Tuning the Fermi velocity of ZrWC (P3m1) by biaxial strain in the (11-20) plane

Goal: find the biaxial strain in the (11-20) plane at which the Fermi velocity of ZrWC (P3m1) reaches 2.20 ×10⁵ m/s, within 0.01 ×10⁵ m/s. Calculated with r2SCAN in VASP. Settings are limited to -2.25, -1.5, -0.75 and 0 %. Other values cannot be run.

First calculation at −0.75 % gives 2.29 ×10⁵ m/s.

Too high. One run does not show which way to go. Second run at 0 %: 2.20 ×10⁵ m/s.

The result is within the tolerance. The search is finished after two runs.